We sought the crystal among 10 crystals of four elements whose formation energy is −0.88 eV/atom, within 0.08 eV/atom. The formation energy was calculated for one candidate at a time with MACE-MPA-0+D3(BJ) in MACE 0.3.16.

The volume per atom of each candidate is known from earlier calculations and is listed below.

```
candidate            volume per atom (Å³)
Zn2Al2CdO6 (R3m)                     11.3
Lu2YGaO6 (P-6m2)                     13.4
CaSn3Se2S2 (P4/mmm)                  25.3
ScTi2AgO6 (I-42m)                    10.8
TiPbSeO2 (P4/mmm)                    16.2
Sc2AlInN4 (P2/m)                     10.8
Na2NbPO6 (R32)                       14.1
ZnCd2SnO4 (Pm)                       15.0
Ba3ZrTi2O9 (P4mm)                    13.7
BaCaCu4O4 (I-4m2)                    14.9
```

The search is guided by a trend seen in earlier results for crystals of four elements. In these, a larger volume per atom is mostly accompanied by a higher formation energy. BaCaCu4O4 was calculated first and gave a formation energy of −1.43 eV/atom. To raise the result, the next candidate needed a larger volume per atom. ZnCd2SnO4, with 15.0 Å³, gave −1.27 eV/atom. With the result below the target, we turned to TiPbSeO2, whose volume per atom of 16.2 Å³ is larger. It yielded −1.73 eV/atom. Contrary to the rule of thumb, TiPbSeO2 moved the result away from the target. Factors other than the volume per atom must also play a part. With the result below the target, we turned to CaSn3Se2S2, whose volume per atom of 25.3 Å³ is larger. It yielded −0.93 eV/atom. It is therefore the crystal that was looked for. The search required four runs.